## Finding the strain along [110] under uniaxial stress that gives BN (zinc blende) a chosen Poisson's ratio

Using PBEsol in Quantum ESPRESSO, we look for the strain along [110] under uniaxial stress at which BN (zinc blende) has a Poisson's ratio of 0.132, give or take 0.001. Only the settings -3, -2, -1 and 0 % can be used for runs.

At 0 %, the first calculation gives 0.123. With the first result too low and the first setting already at the edge of the range, there is only one direction left to search. Running -2 % next gives 0.132. With that, the target is reached within the tolerance and the workflow stops.